## Which biaxial strain in the (010) plane gives TiO2 (Pbcn) the wanted in-plane stress

The question is at which biaxial strain in the (010) plane the in-plane stress of TiO2 (Pbcn) reaches -4.4 GPa, within 0.9 GPa. I answered it with Buckingham calculations in LAMMPS 22 Jul 2025. We can only run the calculations at -2.4, -1.2, +1.2 and +2.4 %.

I started at +1.2 %, which gives 4.4 GPa. The value so far is too high. Since more stretching needs more tensile stress, the next run was -2.4 %, which gave -9.2 GPa. Drawing a straight line through the last two results puts the target near -1.1 %. I ran the nearest setting, -1.2 %, and got -4.5 GPa. This lies within the tolerance of the target, which ends the search.